Goal: among 15 crystals with the spinel structure, one with an elastic constant C11 of 81 GPa, within 8 GPa. Candidates run one by one with SevenNet-l3i5 in SevenNet 0.13.0. From earlier calculations, the candidates have the following formation energies.

```
candidate  formation energy (eV/atom)
Al2CuSe4                       -0.648
Mn2NiTe4                       -0.165
MgAl2O4                        -2.983
MgGa2O4                        -2.129
Mn2NiSe4                       -0.387
ZnIn2O4                        -1.520
Mg2PbO4                        -1.894
Sc2ZnO4                        -2.910
Ti2FeS4                        -1.060
MgAl2Se4                       -0.953
Cr2CdS4                        -0.720
ZnGa2O4                        -1.777
ZnAl2O4                        -2.633
Mn2CdS4                        -0.569
Cu2SnO4                        -0.827
```

The choice is guided by earlier results for crystals with the spinel structure: where the formation energy is higher, the elastic constant C11 is mostly lower.

1. Run 1 is MgAl2O4, with elastic constant C11 at 256 GPa.
2. This is too high, so a crystal with a higher formation energy is taken next: Cu2SnO4, whose formation energy is -0.827 eV/atom. It gives 148 GPa.
3. To bring the result down, Mn2NiTe4 was tried, having a higher formation energy of -0.165 eV/atom. It gives 67 GPa.
4. The last two results, joined by a straight line, reach the target at a formation energy of approximately -0.279 eV/atom. The next candidate is therefore Mn2NiSe4 (-0.387 eV/atom), giving 54 GPa.
5. Mn2NiSe4 moved away from the target, against the rule of thumb, so formation energy is not all that counts. The search continues. Since the value lies below the target, we choose Al2CuSe4, a crystal with a lower formation energy (-0.648 eV/atom). It returns 86 GPa.

It is within tolerance, so this is the crystal sought.